The aim is to find, among 11 crystals of space group R-3m, a crystal whose maximum zone-centre phonon frequency without LO shift is 305.40 cm⁻¹ within 20.00 cm⁻¹. We use PBEsol in GPAW and calculate one candidate at a time. For each candidate the mean nearest-neighbour distance is already known from earlier calculations:

```
candidate	mean nearest-neighbour distance (Å)
NaAgF2	2.3309
CsBiS2	2.9906
NaCu3O2	1.8878
TiMo3	2.6909
YInN2	2.3692
NaBiS2	2.8408
TlAsS2	2.7058
AlCu	2.5835
YHfC2	2.3647
CaCN2	1.5368
SnPbSe2	2.9919
```

Earlier work on crystals of space group R-3m shows that their maximum zone-centre phonon frequencies without LO shift mostly fall as their mean nearest-neighbour distances grow, so the mean nearest-neighbour distance of a candidate is a fair guide to its maximum zone-centre phonon frequency without LO shift.

The search begins with SnPbSe2. Its calculated maximum zone-centre phonon frequency without LO shift is 141.01 cm⁻¹. This is too low, so we go to a crystal with a smaller mean nearest-neighbour distance: NaBiS2, whose mean nearest-neighbour distance is 2.8408 Å. It gives 252.53 cm⁻¹. A straight line through the last two points reaches the target at a mean nearest-neighbour distance near 2.7692 Å. The best match left is TlAsS2, with a mean nearest-neighbour distance of 2.7058 Å, which gives 256.08 cm⁻¹. Too low, so we pick a smaller mean nearest-neighbour distance. For TiMo3, with 2.6909 Å, we get 281.43 cm⁻¹. Since the value is too low, we move to AlCu, which has a smaller mean nearest-neighbour distance (2.5835 Å). The result is 307.58 cm⁻¹. This is the crystal we were after, which ends the search after five runs.